**Adjusting pressure to reach a target lattice parameter c for Hf (hcp)**

At which pressure does the lattice parameter c of Hf (hcp) equal 5.0435 Å, within 0.0030 Å? PBE calculations in GPAW 26.7.0 are used to answer this. Runs are available at 0, 1.5, 3 and 4.5 GPa and at no intermediate or further settings.

The first run, at 0 GPa, gives 5.0644 Å. It is known that pressure usually shortens the lattice parameters. With the current value too high, this points to 3 GPa as the next setting. The run gave 5.0244 Å. The straight line through the two most recent results crosses the target at about 1.6 GPa. At 1.5 GPa, the nearest setting available, the result is 5.0438 Å. This is sufficiently close to the target of 5.0435 Å, so the search ends after three runs.